The biaxial strain in the (0001) plane at which the band gap of MgZnO2 (P-6m2) attains 2.461 eV, to within 0.010 eV, is to be determined. For this purpose, calculations are carried out with PBEsol+U using VASP 6.6.1. The settings open to calculation are restricted to -3, -2, -1 and 0 %.

The search is begun at −1 %, where 2.260 eV is obtained. This falls short of the target, but one run alone does not reveal how the value responds to the setting. A second run at 0 % gives 2.168 eV.

A straight line through the last two runs reaches the target at about −3.2 %. The nearest available setting is −3 %, which gives 2.465 eV. The tolerance is thereby met, and no further runs are needed.